Goal of this search: a volume per atom of 11.49 Å³ for TiO2 (I4_1/amd), with a tolerance of 0.01 Å³. The setting varied is strain along [001] under uniaxial stress. Calculations use rev-vdW-DF2 in CP2K. Only a limited set of settings is available. It consists of -2.4, -1.2, 0, +1.2 and +2.4 %.

Run one is at -2.4 %. It yields 11.42 Å³. We know that stretching a crystal usually gives it more volume. The current value is too low. This points to 0 % as the next setting. The result is 11.55 Å³. A straight line through the last two runs reaches the target near -1.1 %. The closest available setting is -1.2 %. It gives 11.49 Å³. The result matches 11.49 Å³ within the tolerance. We stop here.

Below, the same runs are shown as a table, from first to last.

| strain (%) | volume per atom (Å³) |
|---|---|
| -2.4 | 11.42 |
| 0 | 11.55 |
| -1.2 | 11.49 |